### A search among crystals that contain carbon for a given elastic constant C11

The aim is to identify, among 9 crystals that contain carbon, one with an elastic constant C11 of 238.14 GPa within 20.00 GPa. The candidates are calculated one after the other with MACE-MPA-0 in MACE.

Values of the volume per atom are available from earlier calculations for all candidates and are summarised in the following table.

| candidate | volume per atom (Å³) |
|---|---|
| ZnCr6GeC2 (P4/mmm) | 11.40 |
| Ti2V2WC5 (R-3m) | 9.67 |
| Nb3CN2 (P-6m2) | 11.19 |
| Si6SnC (P-42m) | 18.77 |
| Ti2VC3 (I4/mmm) | 9.78 |
| Ti2Mo2CN3 (P3m1) | 10.07 |
| Nb5CN4 (P-6m2) | 11.08 |
| NbVCS (R3m) | 12.85 |
| CdHgC2O6 (R-3) | 12.46 |

For crystals that contain carbon, a larger volume per atom has mostly been found to go with a lower elastic constant C11 in earlier results, and the choice of the next candidate is guided accordingly.

For the first candidate, ZnCr6GeC2, the calculation gives 337.14 GPa. Since the value exceeds the target, a candidate with a larger volume per atom is chosen, namely NbVCS (12.85 Å³). The calculation yields 237.18 GPa. This crystal is therefore the one that was sought, and the search ends.